The aim is to identify, among 8 crystals that contain mercury, one whose maximum zone-centre phonon frequency without LO shift equals 103 cm⁻¹ within 7 cm⁻¹. Each candidate is calculated separately in MACE using MACE-MPA-0.

The following table lists the volume per atom of the candidates, taken from previous calculations.

| candidate | volume per atom (Å³) |
|---|---|
| Zn2Hg2PbS5 (Imm2) | 25.07 |
| SrHg (CsCl type) | 32.79 |
| Mg3Hg5O8 (Pm) | 15.81 |
| HgTe4S (Pmmn) | 31.62 |
| Hg2Pb3Se5 (C2/m) | 28.04 |
| Hg2Pb3S5 (C2/m) | 25.26 |
| Cu4Hg2GeSnTe8 (Amm2) | 30.62 |
| Hg2SbBr (P3m1) | 32.31 |

The search is guided by earlier results for crystals that contain mercury: in these, a larger volume per atom is mostly accompanied by a lower maximum zone-centre phonon frequency without LO shift.

The first candidate is Hg2Pb3S5, whose maximum zone-centre phonon frequency without LO shift comes out as 227 cm⁻¹.

That is too high, so the next candidate has a larger volume per atom: Cu4Hg2GeSnTe8, at 30.62 Å³. It gives 185 cm⁻¹.

With the value too high, SrHg is chosen next for its larger volume per atom of 32.79 Å³. The calculation returns 76 cm⁻¹.

From the last two results, a linear estimate suggests a volume per atom of about 32.25 Å³. The nearest candidate still available is Hg2SbBr, with a volume per atom of 32.31 Å³. It returns 105 cm⁻¹.

The result is within the tolerance, and the search ends with this crystal.